Finding the biaxial strain in the (0001) plane at which Mg (hcp) reaches a target basal-plane product of resistivity and mean free path

This search varies the biaxial strain in the (0001) plane for Mg (hcp) until its basal-plane product of resistivity and mean free path comes within 0.03 ×10⁻¹⁶ Ω m² of 9.79 ×10⁻¹⁶ Ω m². Each run uses PBEsol in the unnamed code. Runs are possible only at 0, +0.5, +1 and +1.5 %.

At 0 %, the first result is 10.19 ×10⁻¹⁶ Ω m².
The first run uses the setting at one end of the range and gives a value that is too high. Only settings on one side remain, so +0.5 % comes next. It gives 9.97 ×10⁻¹⁶ Ω m².
The last two runs, joined by a straight line, point to about +0.91 %. The next run, at +1 %, the nearest available setting, gives 9.78 ×10⁻¹⁶ Ω m².
This meets the target of 9.79 ×10⁻¹⁶ Ω m² within the tolerance, and the search stops.